The aim is to find the pressure at which W2MoSi6 (C222) has a volume per atom of 12.57 Å³, within 0.03 Å³. The runs were made with LDA in GPAW 26.7.0. The choice is limited to 0, 2.5, 5 and 10 GPa, since these are the only settings at which runs can be made.

Starting at 0 GPa, the calculation gives 13.09 Å³. Here the value is too high, and pressure lowers the volume per atom. This points to 2.5 GPa as the next setting, which yields 12.95 Å³.

A linear estimate from the last two results places the target near 9.3 GPa, so the next run is at 10 GPa, the closest setting. It gives 12.59 Å³. Since this falls within the tolerance, the search is complete after three runs.